Runs with rev-vdW-DF2 in VASP were used to locate the biaxial strain in the (001) plane at which the strain normal to the plane of Ge4TeSe2S (Pm) equals -0.46 % to within 0.10 %. We can run the calculations at -2, -1, +1 and +2 % and at no other setting.

Starting at -1 %, the result is 0.47 %. So far the value is too high. The next setting follows from the fact that a crystal that is stretched in a plane usually gets thinner across it, which points to +1 %. Its result is -0.51 %. The value is acceptably close to -0.46 %, so no further runs are needed.